## A worked example: screening crystals of three elements by effective electron mass

Among 12 crystals of three elements, we look for one whose effective electron mass comes to 0.48 mₑ, allowing 0.02 mₑ either way. We calculate the effective electron mass with rev-vdW-DF2 in Quantum ESPRESSO 7.5, one crystal at a time. Here are the candidates together with their band gaps, taken from earlier calculations.

<table>
<tr><th>candidate</th><th>band gap (eV)</th></tr>
<tr><td>Ge3SnSe4 (Cc)</td><td>0.68</td></tr>
<tr><td>CdPbCl4 (P2/m)</td><td>3.24</td></tr>
<tr><td>SrPbF4 (P4/nmm)</td><td>4.19</td></tr>
<tr><td>Ca3SnBr8 (P3m1)</td><td>2.26</td></tr>
<tr><td>GeSiO3 (R-3)</td><td>2.89</td></tr>
<tr><td>CdPbBr4 (P2/m)</td><td>2.58</td></tr>
<tr><td>Zn3PbO4 (R3m)</td><td>0.91</td></tr>
<tr><td>Sb3As5Se12 (Pm)</td><td>0.41</td></tr>
<tr><td>WMo3Se8 (P-6m2)</td><td>0.85</td></tr>
<tr><td>CdPb2Br6 (P3m1)</td><td>2.20</td></tr>
<tr><td>Ga2PF (R3m)</td><td>0.82</td></tr>
<tr><td>GeSn7O8 (Cm)</td><td>1.31</td></tr>
</table>

Let us use what is already known about crystals of three elements. For these crystals, earlier results show that a larger band gap mostly comes with a larger effective electron mass, and this helps us decide which candidate to try. First we take CdPbBr4, for which the effective electron mass is 0.65 mₑ. The result is above the target. Moving to a smaller band gap leads to CdPb2Br6, whose band gap is 2.20 eV. The calculation gives 0.42 mₑ. A straight line through the last two results puts the target at a band gap of about 2.30 eV. Of the candidates left, Ca3SnBr8 comes nearest, with 2.26 eV, and it gives 0.49 mₑ. This falls within the tolerance, so the search is complete after three runs, and this crystal is our answer.